Tuning the mean nearest-neighbour distance of MgZnO2 (P-4m2) by biaxial strain in the (100) plane

We seek the biaxial strain in the (100) plane that brings the mean nearest-neighbour distance of MgZnO2 (P-4m2) to 1.9827 Å, within 0.0010 Å, using PET-OMat-S+D3(BJ) calculations in UPET 0.3.1. The admissible settings are -1.6, -0.8, 0, +0.8 and +1.6 %, and no others.

Run 1 (0 %): 1.9778 Å. The value so far is too low. Since stretching a crystal usually moves its atoms apart, the next setting is +1.6 %, on the side this indicates. It gives 1.9886 Å. The linear estimate is about +0.73 %, and the nearest setting available is +0.8 %. It gives 1.9830 Å. That meets the target of 1.9827 Å within the tolerance, so no further run is needed.